## Cu2SeS (P-6m2): search over pressure for a target lattice parameter a

Task: find the pressure at which the lattice parameter a of Cu2SeS (P-6m2) reached 3.850 Å, within 0.007 Å. Calculations were run with PBE in GPAW 26.7.0. Only the settings 0, 3, 6, 9 and 12 GPa were available for runs.

First run at 9 GPa: 3.822 Å. Since the value was too low and pressure usually shortens the lattice parameters, the setting was moved to 6 GPa. That run gave 3.854 Å. The result lay within the tolerance, so the search stopped there. Interpolated between runs: exactly 3.850 Å at about 6.38 GPa.